**Matching a target formation energy within a set of crystals of space group Pm-3m**

Among 9 crystals of space group Pm-3m, we look for a formation energy of -1.7103 eV/atom. A deviation of up to 0.0600 eV/atom is accepted. Candidates are calculated one by one with PBEsol, using Quantum ESPRESSO 7.5. Here is the mean nearest-neighbour distance for each candidate, taken from earlier calculations.

```
candidate  mean nearest-neighbour distance (Å)
MgPb3S4                                   2.89
Mn3SnN                                    2.07
Rb3AuO                                    2.96
ScPb3Se4                                  2.98
CsK3H4                                    2.91
Sc3GaPb                                   2.70
Cs4Cl3F                                   3.37
Ca4Te3S                                   3.08
K4I3Cl                                    3.42
```

Earlier results for crystals of space group Pm-3m give a useful rule. A larger mean nearest-neighbour distance mostly comes with a lower formation energy. So the mean nearest-neighbour distance guides the choice.

The first candidate is CsK3H4. Its formation energy comes out at -0.1918 eV/atom. The result is above the target. Next: a crystal with a larger mean nearest-neighbour distance, namely K4I3Cl (3.42 Å). Result: -1.6883 eV/atom. This crystal meets the target of -1.7103 eV/atom. The search ends after two runs.